Out of 8 crystals of space group Amm2, which one has a formation energy of -0.5421 eV/atom within 0.0800 eV/atom? Candidates are calculated one at a time with PBEsol in Quantum ESPRESSO 7.5 to answer this.

The table below lists the mean nearest-neighbour distance for each candidate, taken from earlier calculations.

```
candidate,mean nearest-neighbour distance (Å)
TaW2O8,1.903
Hf3Ti3Si4,2.550
SrHf2PbS6,2.577
Ti2SO3,2.021
IrWO5,1.891
LaZrCoAu,2.614
RbNbS3,2.497
Zr3HfO8,2.066
```

In earlier results for crystals of space group Amm2, those with a larger mean nearest-neighbour distance have mostly had a higher formation energy as well, and this guides the choice here. For the first candidate, Zr3HfO8, the calculated formation energy is -3.5425 eV/atom. As the result lies below the target, the search continues with LaZrCoAu, where the mean nearest-neighbour distance is larger at 2.614 Å, and obtains -0.2739 eV/atom. Following a linear estimate based on the last two results, a mean nearest-neighbour distance near 2.569 Å should hit the target. Among the candidates left, SrHf2PbS6 (2.577 Å) is nearest and gives -1.4769 eV/atom. Unfortunately this one ends without a hit. Every result so far, read together with the rule that steered the search, points to a mean nearest-neighbour distance between 2.577 Å and 2.614 Å, and none of the candidates we haven't tried yet lies in that range. For the record, LaZrCoAu came closest to -0.5421 eV/atom with -0.2739 eV/atom.